Goal: among 8 crystals of three elements, find one with a maximum zone-centre phonon frequency without LO shift of 199.5 cm⁻¹ within 10.0 cm⁻¹. The maximum zone-centre phonon frequency without LO shift is computed with SevenNet-0+D3(BJ) in SevenNet for one candidate after another.

The table below lists the volume per atom of each candidate from earlier calculations.

```
candidate  structure  volume per atom (Å³)
Mo4Te3Se5         Pm                22.015
Mg2Sn3O5         R3m                15.430
YGa3N4          P3m1                13.116
Sc3InO6           Pc                11.632
LaAlO3          P3m1                12.885
Ga5As4P          R3m                22.296
Zr3HfS8        I-42m                20.114
Sb2Te2S          R3m                28.852
```

Earlier results for crystals of three elements show that those with a larger volume per atom mostly have a lower maximum zone-centre phonon frequency without LO shift. This relation guides the choice among the candidates. The first candidate is YGa3N4, with a maximum zone-centre phonon frequency without LO shift of 664.1 cm⁻¹. That is too high, so the next candidate should have a larger volume per atom. I chose Sb2Te2S, whose volume per atom is 28.852 Å³. It gives 206.1 cm⁻¹. That matches the target of 199.5 cm⁻¹, and the search ends after two runs.